Mean nearest-neighbour distance of Ga2SbAs (P-4m2) as a function of pressure

Which pressure brings the mean nearest-neighbour distance of Ga2SbAs (P-4m2) to 2.6842 Å, within 0.0020 Å? PET-OMAD-S calculations in UPET are made at several settings to find out. The available settings are limited to 0, 1, 2 and 3 GPa.

Starting at 0 GPa gives a value of 2.7130 Å.

So far the value was too high. The next setting, 2 GPa, lies on the side indicated by the fact that pressure usually brings the atoms closer together. Its result was 2.6840 Å.

This is within the tolerance. The search ends after two runs.

Interpolation between the results gives about 1.99 GPa for exactly 2.6842 Å.